# Electron affinity among films that contain fluorine

The target is an electron affinity of 4.62 eV, within 0.20 eV. The candidates are 12 films that contain fluorine. They are calculated one after the other with PBE in GPAW 26.7.0.

Below are the candidates with their mean nearest-neighbour distance, taken from earlier calculations.

```
candidate       crystal structure                   film  mean nearest-neighbour distance (Å)
CdF2(111)                fluorite                 19.0 Å                               2.3710
HfNF(100)                  Pmn2_1                  5.0 Å                               1.9961
YF3(010)                     Pnma                  3.5 Å                               2.1980
MgF2(001)                    Pa-3                  5.0 Å                               1.9407
SrF2(111)                fluorite                  6.8 Å                               2.5036
BaSrF4(100)                Pmn2_1                  8.0 Å                               2.4621
BaSnF6(11-20)                 R-3                  3.8 Å                               2.0772
Cs2ScInF6(110)              Fm-3m                  6.7 Å                               2.2560
CsNaF2(11-20)                R-3m                  5.7 Å                               2.4656
Sr2NF(11-20)                    –  8 Å, F at the surface                               2.4455
BaGeF6(11-20)                R-3m                  7.5 Å                               1.9554
ZnF2(110)                  rutile                 10.2 Å                               2.0142
```

For films that contain fluorine, mean nearest-neighbour distance and electron affinity mostly move in opposite directions in earlier results. A larger mean nearest-neighbour distance thus points to a smaller electron affinity. This rule is limited to films that contain fluorine.

The first candidate is Sr2NF(11-20). Its electron affinity comes out at 1.86 eV.

Too low. Next comes ZnF2(110), whose mean nearest-neighbour distance is smaller at 2.0142 Å. Its result is 5.10 eV.

A straight line through the two latest results hits the target at a mean nearest-neighbour distance of roughly 2.0781 Å. The best match left is BaSnF6(11-20) with 2.0772 Å. Its value is 3.48 eV.

The range from 2.0142 Å to 2.0772 Å is where the wanted mean nearest-neighbour distance should lie. That range follows from the results so far and the rule that guided the search. It contains no untried candidate. The closest result was 5.10 eV, for ZnF2(110). The search ends here without a match.